Calculations with optB88-vdW in CP2K are used to find which of 16 crystals that contain silicon has a density of 2.55 g/cm³ to within 0.20 g/cm³, treating one candidate at a time.

Values of mean atomic mass, already available for each candidate, are as follows.

```
candidate    structure  mean atomic mass (u)
Si3GeO8           C2/m                 23.74
Ti3W2Si3      P6_3/mcm                 74.44
Si3Ge            P-4m2                 39.22
ZnCu2SiSe4         I-4                 67.06
ZrTiSi2           Pmmm                 48.82
YHfCu2Si4         P4mm                 63.35
Si3C              P2/m                 24.07
TiNbSi2Ge2          C2                 57.03
SiGe              P3m1                 50.36
CaSi2           I4/mmm                 32.08
ZnAu2SiSe4         I-4                100.41
VWSi3Ge             Cm                 65.28
Ti3TaSi3Ge          Pm                 60.18
Zr3TaSi2Ge2         Pm                 82.01
W2MoSi6           C222                 70.24
Zn2SiGeSb4         I-4                 89.81
```

For crystals that contain silicon, the density is mostly higher where the mean atomic mass is higher, according to earlier results. This relation informs the selection. Beginning with Zr3TaSi2Ge2, the calculation yields a density of 7.59 g/cm³. To bring the result down, a candidate with a lower mean atomic mass is needed. The next calculation is for Si3C, with a mean atomic mass of 24.07 u, and gives 2.61 g/cm³. This crystal is therefore the one sought, and the search ends here.